At which biaxial strain in the (001) plane does the density of CdTe (rock salt) reach 7.353 g/cm³, within 0.008 g/cm³? To answer this I ran calculations with PBEsol in Quantum ESPRESSO 7.5. Please keep in mind that the runs are restricted to -0.5, 0, +0.5 and +1 %.

The first run, at -0.5 %, gave 7.407 g/cm³. It is known that stretching a crystal usually lowers its density. As the value was too high, the next run used +0.5 %, and the result was 7.307 g/cm³. Drawing a straight line through the last two results, one arrives at about +0.04 %. The closest setting available is 0 %, and it gave 7.356 g/cm³. With this result the target is met within the tolerance, after three runs.